We searched 14 crystals that contain iodine for one with an electronic permittivity of 6.45, to within 0.20. Candidates were calculated one after the other with PBE in VASP. Earlier calculations give the minimum direct gap of every candidate. These values are collected in the table below.

```
candidate          minimum direct gap (eV)
TlI (zinc blende)                    2.833
AgI (rock salt)                      2.281
CsNaHI (P4mm)                        3.450
Cs2LiLaI6 (Fm-3m)                    3.014
CaMgAsI (Pmm2)                       1.347
KI (NiAs type)                       3.771
CsTlI2 (P-3m1)                       3.026
Mg2PI (P3m1)                         2.097
Ca3PI3 (Pm-3m)                       1.341
Cs2RbI3 (I4/mmm)                     3.801
KIO4 (I4_1/a)                        2.368
Na3I2Br (P-3m1)                      3.362
CsTlIBr (P4/mmm)                     2.836
PbI2 (rutile)                        2.196
```

Earlier results for crystals that contain iodine show that those with a larger minimum direct gap mostly have a lower electronic permittivity. We use this to guide the choice of candidates.

A first calculation for KI gives 2.80.

This is below the target, so we turned to Mg2PI, whose minimum direct gap of 2.097 eV is smaller. Its result is 6.52.

This crystal therefore meets the requirement, and no further candidates need to be calculated.